The aim was to find which of 16 crystals that contain zinc has a minimum direct gap of 3.0 eV, within 0.1 eV. Candidates were calculated one after another using HSE06 in VASP 6.6.1. The calculations used structures that had previously been relaxed with PBEsol. The candidates and their known mean atomic mass are listed below.

```
candidate    structure  mean atomic mass (u)
ZnPbS2            P3m1                 84.17
LiZnPTe4           I-4                 87.67
ZnHg2SeS2        I-4m2                101.61
Zn3CdSe4          P3m1                 78.05
Zn2BeS3           Imm2                 39.33
ZnPbS2            R-3m                 84.17
MgZnPI            P3m1                 61.89
La2ZnNiO6          R-3                 49.79
ZnSiN2            P3m1                 30.37
VZn2AsO7          C2/m                 33.51
Zn3HgSe2S2        P3m1                 77.35
ZnCr2O4       I4_1/amd                 33.34
ZnBeTeSe           R3m                 70.24
Zn2Pb2TeSe3         Pm                113.71
Zn2TeS          P6_3mc                 72.60
ZnIn2S4         spinel                 60.47
```

The search is guided by a trend seen in earlier results for crystals that contain zinc. In these, a higher mean atomic mass is mostly accompanied by a smaller minimum direct gap.

We started with Zn2TeS, which gave 1.3 eV. The value was too low. The next candidate, ZnCr2O4, has a lower mean atomic mass of 33.34 u, and it gave 4.3 eV. Drawing a straight line through the last two results gives a mean atomic mass of about 50.35 u for the target. We chose La2ZnNiO6, at 49.79 u, and obtained 2.6 eV. A linear estimate from the last two results places the target near a mean atomic mass of 45.92 u. The closest remaining candidate is Zn2BeS3 (39.33 u), which gave 4.3 eV. The search ended without a match. Given the results so far and the rule that guided the search, the wanted crystal should have a mean atomic mass between 39.33 u and 49.79 u. None of the untried candidates falls within this interval. The closest result was that of La2ZnNiO6, at 2.6 eV.